This section looks for a maximum zone-centre phonon frequency without LO shift of 252.0 cm⁻¹, within 20.0 cm⁻¹, among 10 crystals of three elements. We compute the maximum zone-centre phonon frequency without LO shift of each candidate separately, with SevenNet-0 in SevenNet. The following table lists the volume per atom of the candidates. All values come from earlier calculations.

```json
[
  {"candidate": "Ti3Co2Mo", "structure": "Fmm2", "volume per atom (Å³)": 14.5},
  {"candidate": "RePbF6", "structure": "R-3m", "volume per atom (Å³)": 14.6},
  {"candidate": "TiW3C2", "structure": "P6_3/mmc", "volume per atom (Å³)": 12.8},
  {"candidate": "Hf2TeN2", "structure": "P-3m1", "volume per atom (Å³)": 16.4},
  {"candidate": "Ti6C5N", "structure": "P-3m1", "volume per atom (Å³)": 10.1},
  {"candidate": "NiCu2Pt", "structure": "C2/m", "volume per atom (Å³)": 12.7},
  {"candidate": "Hf4CN2", "structure": "I4/mmm", "volume per atom (Å³)": 13.7},
  {"candidate": "YZrHf2", "structure": "Pmm2", "volume per atom (Å³)": 24.6},
  {"candidate": "Fe2Ni5Cu", "structure": "Pmmm", "volume per atom (Å³)": 11.2},
  {"candidate": "Na3BrCl2", "structure": "I4/mmm", "volume per atom (Å³)": 24.6}
]
```

For crystals of three elements, a larger volume per atom mostly goes with a lower maximum zone-centre phonon frequency without LO shift. The search uses this trend to pick candidates.

1. Fe2Ni5Cu is calculated first. It gives 276.7 cm⁻¹.
2. Too high. The next candidate should have a larger volume per atom. NiCu2Pt, at 12.7 Å³, gives 251.7 cm⁻¹.

This is the crystal that was sought.